**Matching a target volume per atom among crystals of space group Pmm2 that contain selenium**

Among 15 crystals of space group Pmm2 that contain selenium, which one comes to a volume per atom of 34.0 Å³, within 0.4 Å³? To find out, PBEsol calculations are run in VASP 6.6.1, one crystal at a time.

Below, the candidates are listed with their known mean atomic masses.

| candidate | mean atomic mass (u) |
|---|---|
| Mg4Te2SeS | 57.93 |
| Cd4TeSe3 | 101.77 |
| ZnBeCd2Se4 | 76.89 |
| Zn3HgSe2S2 | 77.35 |
| CdHgSeS | 106.01 |
| BePbSeS | 81.81 |
| MgCdTeSe | 85.82 |
| Hg4Te3Se | 158.02 |
| InAgTeSe | 107.32 |
| Hg8Te7Se | 161.06 |
| Ga2In2Te3Se | 103.86 |
| Zn8Te7Se | 93.45 |
| CsTiSeO | 68.94 |
| Nb2Se5 | 82.95 |
| MgCdSeS | 61.94 |

The choice is guided by a trend seen earlier for crystals of space group Pmm2 that contain selenium. Those with a higher mean atomic mass mostly show a larger volume per atom.

Candidate 1 is CsTiSeO. The calculation gives 26.1 Å³.

The result is too low. We move to a crystal with a higher mean atomic mass, Hg4Te3Se (158.02 u), which gives 33.1 Å³.

Below the target. Next is Hg8Te7Se, with a mean atomic mass of 161.06 u, which is higher. The calculation gives 33.9 Å³.

So this crystal meets the target 34.0 Å³, and no further candidates need to be checked.